Here is how I found the biaxial strain in the (001) plane at which VC (rock salt) has a Fermi velocity of 4.940 ×10⁵ m/s, to within 0.010 ×10⁵ m/s. All runs were done with r2SCAN in VASP. I should add that I can only run the calculations at -1.6, -0.8, 0, +0.8 and +1.6 % and at nothing in between.

At 0 %, the first calculation came out at 4.869 ×10⁵ m/s. Since the result was too low and one point alone gives no direction, I added a run at +0.8 %, which came out at 4.798 ×10⁵ m/s. Drawing a straight line through the last two results puts the target at roughly −0.80 %. The closest setting I could use was −0.8 %, and there the result was 4.935 ×10⁵ m/s. Since this lies within the tolerance, the search was complete after three runs.